## Searching among crystals that contain gallium for a prescribed band gap

Among 9 crystals that contain gallium, we seek one whose band gap is 2.899 eV within 0.100 eV, calculating candidates one by one with PBE+SOC in GPAW. The crystal structures had previously been relaxed with PBEsol.

The following table lists the known mean atomic mass of all candidates.

| candidate | mean atomic mass (u) |
|---|---|
| GaIn2As3 (P3m1) | 87.4 |
| Ga3AsP2 (Imm2) | 57.7 |
| GaIn3O6 (R3) | 51.0 |
| AlGa2As3 (Cm) | 65.2 |
| Ga2PN (P-4m2) | 46.1 |
| GaAlAs2 (Pmn2_1) | 61.6 |
| GaIn2Sb3 (I-4m2) | 110.8 |
| Al2GaN3 (P3m1) | 27.6 |
| GaAlN2 (P3m1) | 31.2 |

Which candidate to try is decided with reference to crystals that contain gallium, for which earlier work shows that a higher mean atomic mass is mostly accompanied by a smaller band gap.

We begin with Ga3AsP2, which gives 1.386 eV. The next candidate, Al2GaN3, has a lower mean atomic mass, namely 27.6 u, since the last result was too low. Its value is 3.076 eV. On a linear estimate from the last two results, the target corresponds to a mean atomic mass of roughly 30.8 u. The closest remaining candidate is GaAlN2, at 31.2 u, which yields 2.953 eV. The result agrees with the target of 2.899 eV to within the tolerance, so this crystal is the one required.